**Protocol: selecting one of the crystals that contain oxygen by its volume per atom**

Aim: a crystal among 12 crystals that contain oxygen with a volume per atom of 25.5 Å³, within 0.5 Å³. Method: PBE in VASP, one candidate at a time. Known beforehand is the mean atomic mass of each candidate, as listed here:

```
candidate           mean atomic mass (u)
PrScO (R3m)                         67.3
Be2CdO3 (P-3m1)                     29.7
Mg2BeSeO2 (P-4m2)                   28.1
MgZn5O6 (P-4m2)                     37.3
Mg5O (P-3m1)                        22.9
Bi2Te2O3 (P-3m1)                   103.0
NiGe3O4 (P4mm)                      42.6
Sr2TlO3 (P6_3/mmc)                  71.3
InBiO (P4/nmm)                     113.3
Bi3O (Pm-3n)                       160.7
Hg2O (Cmcm)                        139.1
Ba2MgWO6 (Fm-3m)                    57.9
```

Among crystals that contain oxygen, a higher mean atomic mass has mostly gone with a larger volume per atom in earlier results. I let this guide my choice. The first candidate is NiGe3O4, which gives 15.3 Å³. The value is below the target. I move to InBiO, whose mean atomic mass is higher (113.3 u), and obtain 21.6 Å³. The linear estimate points to a mean atomic mass of about 157.1 u. I take Bi3O, whose mean atomic mass of 160.7 u is nearest among the remaining ones, and get 25.8 Å³. This crystal is the one I was looking for, so the search ends here.